To find the pressure at which the lattice parameter a of BAs (zinc blende) comes to 4.705 Å within 0.006 Å, we ran PBE+D3(BJ) calculations in GPAW 26.7.0. The possible settings were 0, 3, 6 and 12 GPa, and runs were restricted to these.

Starting at 12 GPa, we obtained 4.654 Å.

Because pressure usually shortens the lattice parameters and the last result was too low, the next setting followed directly: 3 GPa. Its run gave 4.737 Å.

Drawing a straight line through the last two results put the target near 6.5 GPa. The closest setting we could use was 6 GPa. It gave 4.707 Å.

With that, the target was met and the search was closed.